## Which biaxial strain in the (110) plane gives Si5GeN8 (I-4) the wanted minimum direct gap

The question is at which biaxial strain in the (110) plane the minimum direct gap of Si5GeN8 (I-4) reaches 5.03 eV, within 0.03 eV. I answered it with HSE06@PBE calculations in GPAW 26.7.0. The structures used here were relaxed beforehand with PBE. We can only run the calculations at 0, +1, +2 and +3 %.

At 0 %, the first run gives 5.22 eV. With the first run at the limit of the range giving a value that was too high, every remaining setting lies on one side of it. Next in line was +2 %, which gave 4.80 eV. The linear estimate from the last two runs is about +0.9 %. The closest setting available is +1 %, giving 5.04 eV. This meets the target of 5.03 eV within the tolerance, and the search stops after three runs.

Below is each run mentioned so far, in the sequence in which it was carried out.

| strain (%) | minimum direct gap (eV) |
|---|---|
| 0 | 5.22 |
| 2 | 4.80 |
| 1 | 5.04 |